This section follows a search for the pressure that brings the volume per atom of Cs2AgBiBr6 (Fm-3m) to 33.0 Å³, with a tolerance of 0.3 Å³, based on r2SCAN runs in VASP. Runs are available at 0, 1.5, 3 and 6 GPa and at no other settings, which means the setting in question can only be one of these.

The initial run is made at 0 GPa and gives 36.5 Å³. It is known that pressure lowers the volume per atom. With the current value too high, this pointed the search toward 1.5 GPa, and the run there gave 34.6 Å³.

A linear estimate from the last two results places the target near 2.8 GPa. The closest setting available is 3 GPa, where the value is 33.2 Å³. Since the value is within the tolerance, the search ends at this run, having used three runs in total.